## Search for a target elastic constant C12 among crystals that contain copper

From a set of 8 crystals that contain copper, a crystal with an elastic constant C12 of 50 GPa, within 6 GPa, is to be found. For this, PBEsol calculations in VASP are carried out on one candidate after another.

The following table gives, for each candidate, the formation energy taken from earlier calculations.

```
candidate,formation energy (eV/atom)
CuPd (CsCl type),-0.1085
Cs2AlCuCl6 (P-3m1),-1.5837
SrCu2Si2 (I4/mmm),-0.4004
CuW (P4/nmm),0.3500
LaCu (CsCl type),-0.0728
CuAgRhIr (P3m1),0.1543
Li2CuAs (P6_3/mmc),-0.5183
InCu2Au (P3m1),0.1361
```

Earlier results show a trend for crystals that contain copper: those with a higher formation energy mostly have a higher elastic constant C12. Candidates are chosen with this in mind.

The search starts with Cs2AlCuCl6, for which the calculation gives 10 GPa.

This is below the target, so a crystal with a higher formation energy is taken next. The choice is Li2CuAs, whose formation energy is -0.5183 eV/atom, and it gives 50 GPa.

With this result inside the tolerance, the search identifies this crystal as the one sought.